We want to find the strain along [001] under uniaxial stress at which the minimum direct gap of Mg2C (antifluorite) reaches 3.03 eV, within 0.01 eV. To answer this, we run calculations with PBE0@PBE in GPAW. The crystal structures come from an earlier relaxation with PBEsol. The calculations are possible at -3.6, -2.4, -1.2 and 0 % and at no other setting.

We begin with a run at 0 %, which gives 2.88 eV.
I start at one end of the range, and the result falls short. This leaves settings on one side only. With -1.2 %, the value becomes 2.94 eV.
Since the last step brings us closer without reaching the target, we go on to -2.4 %, which gives 2.99 eV.
From a linear estimate based on the last two runs, we expect the target near -3.4 %. We run at -3.6 %, the closest available setting, and obtain 3.03 eV.
The search stops here, with four runs in total, because this value matches 3.03 eV closely enough.